For Zn5SeS4 (R3m), we seek the strain along [1-100] under uniaxial stress at which the volume per atom comes to 20.50 Å³ within 0.01 Å³, using Stillinger-Weber calculations in LAMMPS 22 Jul 2025. Calculations are available only at -0.5, 0, +0.5 and +1 %, so the answer must be chosen from these settings.

At 0 %, the starting point, the result is 20.43 Å³. Because stretching a crystal usually gives it more volume, a value that is too low calls for a move to +1 %. That setting gives 20.50 Å³. This meets the target of 20.50 Å³ within the tolerance, and no further runs are needed.